### Identifying crystals that contain lutetium with a target density

This study searches 16 crystals that contain lutetium for a density of 8.64 g/cm³ within 0.10 g/cm³. Each candidate is evaluated in turn with r2SCAN as implemented in the unnamed code. Known values of the mean atomic mass for all candidates are summarised as follows.

| candidate | structure | mean atomic mass (u) |
|---|---|---|
| LuRu2Si2 | I4/mmm | 86.7 |
| LuS | NiAs type | 103.5 |
| LuTaN2 | P6_3/mmc | 96.0 |
| Lu2GaInO6 | P-6m2 | 63.0 |
| LuAuSeS | I4_1md | 120.7 |
| LuAgSeS | I4_1md | 98.5 |
| La2Lu2Y2O9 | P3m1 | 63.3 |
| LuRuB4 | Pbam | 53.2 |
| Lu2BiP | P4/nmm | 147.5 |
| LuAlO3 | cubic perovskite | 50.0 |
| Lu2Co3Si5 | Ibam | 66.7 |
| Lu3Si5N9O | Pbcm | 44.9 |
| LaLuTi2O6 | I-42m | 50.6 |
| Lu2VAsO8 | I-4m2 | 50.3 |
| LuHO2 | Pmn2_1 | 52.0 |
| Lu3Sb2S | P-3m1 | 133.4 |

Earlier results for crystals that contain lutetium indicate that those with a higher mean atomic mass mostly also have a higher density, and this trend guides the choice of candidates.

LuAuSeS is calculated first and gives 8.88 g/cm³. As this exceeds the target, a crystal with a lower mean atomic mass is chosen next: LuS, with 103.5 u, which gives 8.72 g/cm³. The result agrees with 8.64 g/cm³ within the tolerance, so this crystal is the one sought.